**Selecting one of the crystals that contain caesium by bulk modulus**

This section records a search among 11 crystals that contain caesium for one with a bulk modulus of 11.4 GPa, within 1.0 GPa. Each candidate was calculated in turn with PBE in GPAW. I start from the mean nearest-neighbour distances obtained in earlier calculations, which the table below gives for each candidate.

| candidate | mean nearest-neighbour distance (Å) |
|---|---|
| Cs2SiF6 (Fm-3m) | 2.06 |
| CsRbSiF6 (F-43m) | 2.05 |
| Cs2SnI6 (Fm-3m) | 3.21 |
| Cs2NaGaF6 (Fm-3m) | 2.25 |
| Cs2RbGaF6 (Fm-3m) | 2.30 |
| CsY2AsC (P4mm) | 2.74 |
| CsRbK2I2Br2 (I-4m2) | 3.49 |
| CsTlBrCl (P4mm) | 3.21 |
| Cs2GaAgF6 (Fm-3m) | 2.26 |
| CsSnBr2Cl (P4/mmm) | 3.12 |
| CsRbCaZnBr6 (F-43m) | 2.93 |

I relied on a trend seen in earlier results for crystals that contain caesium: where the mean nearest-neighbour distance is larger, the bulk modulus mostly falls. The first candidate is Cs2GaAgF6, and its bulk modulus comes out as 41.0 GPa. That is too high, so I turned next to a crystal with a larger mean nearest-neighbour distance: CsRbK2I2Br2, whose mean nearest-neighbour distance is 3.49 Å. It gives 10.6 GPa. I therefore take this crystal as the answer to the search, after two runs in total.